The task is to find, among 11 films that contain tin, one with a surface energy of 0.859 J/m², within 0.030 J/m². Candidates are calculated one by one with MACE-MPA-0 in MACE. The mean nearest-neighbour distance of every candidate has been calculated before. These values appear in the table.

```
candidate,crystal structure,film,mean nearest-neighbour distance (Å)
ZnSnO3(001),C2/m,17.7 Å,1.98
K2SnTe3(001),Cmce,8.8 Å,3.03
Ni3Ag2Sn2(010),Cm,4.0 Å,2.49
Cu2SnS3(010),Cc,5.7 Å,2.29
SnSe(001),rock salt,6.0 Å,2.72
Sn4PbSe5(100),I4/mmm,8.6 Å,2.82
GeSn2Pb3(010),Imm2,13.9 Å,2.82
CuSn4(110),Ccce,11.1 Å,2.71
GeSnTeSe(11-20),R3m,6.4 Å,2.68
CuAuSn2(001),Pnnm,6.5 Å,2.71
CdSnO3(11-20),R3c,8.3 Å,2.08
```

Earlier work on films that contain tin links mean nearest-neighbour distance to surface energy. A larger mean nearest-neighbour distance mostly comes with a lower surface energy. The choice of candidates follows this.

CuAuSn2(001) is calculated first and gives 0.628 J/m².

Since the result is too low, the next choice is Ni3Ag2Sn2(010), with a smaller mean nearest-neighbour distance of 2.49 Å. The calculation gives 0.873 J/m².

This is within the tolerance. The search is complete.